**Ni3Cu3Sn2 (Amm2): finding the biaxial strain in the (001) plane that gives the wanted volume per atom**

Here the goal is a volume per atom of 13.524 Å³ for Ni3Cu3Sn2 (Amm2), within 0.020 Å³, and the setting to vary is biaxial strain in the (001) plane. All runs use MACE-MPA-0 in MACE. Runs were only possible at -1.5, -0.75, 0, +0.75 and +1.5 %, so the answer is limited to those points.

At 0 %, the first calculation comes out at 13.633 Å³. The value so far is too high. Since stretching a crystal usually gives it more volume, the next setting to try is -1.5 %, which gave 13.438 Å³.

Drawing a straight line through the last two points puts the target near -0.84 %. At -0.75 %, the closest setting available, the result is 13.532 Å³. That is within tolerance of the target, so the search stops here.

If you want to check the numbers, every run is in the table below, in the order of the steps above.

<table>
<tr><th>strain (%)</th><th>volume per atom (Å³)</th></tr>
<tr><td>0</td><td>13.633</td></tr>
<tr><td>-1.5</td><td>13.438</td></tr>
<tr><td>-0.75</td><td>13.532</td></tr>
</table>